The task: among 11 crystals that contain tantalum, find one with a transverse speed of sound of 3.00 km/s, within 0.04 km/s. Each candidate is calculated in turn with PET-OMat-S in UPET 0.3.1. For every candidate, the mean atomic mass is known in advance:

```
candidate  structure  mean atomic mass (u)
TiTaSi2         Pmmm                    71
TaNiSi4         R-3m                    59
TaNb5CN2          Cm                    76
TaVCN         P4/mmm                    64
TaCo4Ir2W       Amm2                   123
TaCoCuIr        Pmmm                   124
Ta3VO8          Cmmm                    60
TaNi6W         P-6m2                    90
TaN            P-62m                    97
TaNbP2          Pmm2                    84
Ta8NiPt3        P422                   174
```

Earlier results for crystals that contain tantalum show a trend. Those with a higher mean atomic mass mostly have a lower transverse speed of sound. This guides the choice.

First up: TaCoCuIr, with a transverse speed of sound of 2.68 km/s. The value is below the target. Next is TaN, with a lower mean atomic mass of 97 u. It gives 3.58 km/s. A straight line through the last two results puts the target at a mean atomic mass of about 114 u. Of those left, TaCo4Ir2W comes nearest, at 123 u. It gives 3.02 km/s. Close enough. This is the crystal with a result near 3.00 km/s, and no more candidates are needed.